Finding the biaxial strain in its plane that gives SbAsTe2Se (single layer) the wanted film height

The question here is what biaxial strain in its plane brings the film height of SbAsTe2Se (single layer) to 6.621 Å, to within 0.040 Å. Calculations with PBE in CP2K 2026.2 answer it. For this check, the available settings are 0, +1.5, +3 and +6 %, so the answer has to come from one of those.

Run 1 at 0 % comes out at 6.871 Å. The value from the first run is too high, and that run used the end setting of the range. So the only settings worth trying are on the opposite side. With +3 % the result is 6.691 Å. Still short of the target in the right direction, so I continued to +6 % and got 6.512 Å. The target of 6.621 Å lies between the results for +3 % and +6 %, which are neighbouring settings, but neither result is within the tolerance. The closest is +3 %, with 6.691 Å. A straight line between the two results reaches the target at about +4.2 %.